# The lattice parameter c of crystals with the wurtzite structure and the search for a target value

Among 10 crystals with the wurtzite structure, we looked for a lattice parameter c of 6.7635 Å, within 0.0900 Å. The lattice parameter c was computed with r2SCAN+D3(BJ) in GPAW 26.7.0 for one candidate at a time.

The mean atomic mass of each candidate is known and given in the table.

\begin{tabular}{lr}
\hline
candidate & mean atomic mass (u) \\
\hline
CuI & 95.2 \\
GaN & 41.9 \\
HgTe & 164.1 \\
CuS & 47.8 \\
GaP & 50.3 \\
HgI & 163.7 \\
ZnO & 40.7 \\
GaAs & 72.3 \\
GeC & 42.3 \\
BAs & 42.9 \\
\hline
\end{tabular}

The choice of candidates followed a trend from earlier results for crystals with the wurtzite structure. In these, the mean atomic mass and the lattice parameter c mostly rise together.

We began with ZnO, which gives 5.1907 Å. The value is too low. The next candidate, CuI, has a higher mean atomic mass of 95.2 u and gives 6.9908 Å. The value is too high. The next candidate, GaAs, has a lower mean atomic mass of 72.3 u and gives 6.5699 Å. The search ended without a match. From the results so far and the search rule, the wanted crystal should have a mean atomic mass between 72.3 u and 95.2 u. None of the untried candidates lies in this range. The closest result was that of GaAs, with 6.5699 Å.